Al3InN4 (Pm-3m): setting the minimum direct gap by varying the pressure

A minimum direct gap of 3.41 eV, within 0.02 eV, is targeted for Al3InN4 (Pm-3m) by varying the pressure. All runs were made in FLEUR with LDA. Runs can only be performed at the following settings: 0, 3, 6 and 9 GPa.

Starting at 0 GPa, the result is 3.32 eV. 6 GPa was taken next, giving 3.52 eV. This follows because the first run, made at an extreme setting, was too low, so only settings on one side were left.

A linear estimate from the last two runs puts the target at about 2.7 GPa. The closest setting available, 3 GPa, was used and gives 3.42 eV. The target of 3.41 eV is thus met within tolerance, and the search stops here.